The strain along [001] under uniaxial stress at which CsKSnCl6 (F-43m) reaches a chosen volume per atom

Problem: find the strain along [001] under uniaxial stress for which the volume per atom of CsKSnCl6 (F-43m) is 31.74 Å³, within 0.01 Å³. Method: calculations with PBE, carried out in GPAW 26.7.0. Keep in mind that the crystal can be computed at -2.4, -1.6, -0.8 and 0 % only.

At 0 %, the first calculation gives 31.91 Å³. The value so far is too high. Since stretching a crystal usually gives it more volume, the next setting to try is -1.6 %, which gives 31.74 Å³. This meets the target of 31.74 Å³ within the tolerance, and the search ends.